Target: a strain normal to the plane of 1.4 % for LaPb3 (Cu3Au type), within 0.3 %. To get there, the biaxial strain in the (001) plane is changed and each run is calculated in the unnamed plane-wave code with r2SCAN. We can set up runs at -2, -1, +1 and +2 % and at no other setting.

At -2 % the result is 2.9 %.

Current value too high. As a crystal that is stretched in a plane usually gets thinner across it, -1 % is the setting to try now. It gives 1.5 %.

Close enough to 1.4 %. Stopped after two runs.